Using PBE+D3(BJ) in GPAW 26.7.0, we search for the biaxial strain in the (001) plane at which the volume per atom of W2MoSe3S3 (Cm) lies within 0.050 Å³ of 18.313 Å³. The setting cannot be varied freely here, because results can be obtained at -1.6, -0.8, 0, +0.8 and +1.6 % and at no other values.

Our first run is made at +0.8 %, and it gives 18.856 Å³.

So far the value is too high. Since stretching a crystal usually gives it more volume, the next setting should lie on the side that corrects this, and we therefore try -0.8 %, which gives 18.341 Å³. The result is within the tolerance of the target, so we stop here, having made two runs.